Task for LiZnAs (half-Heusler): tune the pressure until the minimum direct gap hits 1.346 eV, within 0.020 eV. All runs use r2SCAN in VASP. The only settings we can calculate are 0, 1.5, 3, 4.5 and 6 GPa.

First run at 0 GPa: 1.230 eV. The first run sits at an end of the available settings and comes out too low. That leaves settings on one side only. Next is 3 GPa, which gives 1.476 eV.

From the last two runs a straight line gives roughly 1.4 GPa. We take 1.5 GPa as the nearest setting. Result: 1.359 eV. The result falls within the tolerance, and the search ends.

Here are the runs from this entry, in the order they ran.

\begin{tabular}{lr}
\hline
pressure (GPa) & minimum direct gap (eV) \\
\hline
0 & 1.230 \\
3 & 1.476 \\
1.5 & 1.359 \\
\hline
\end{tabular}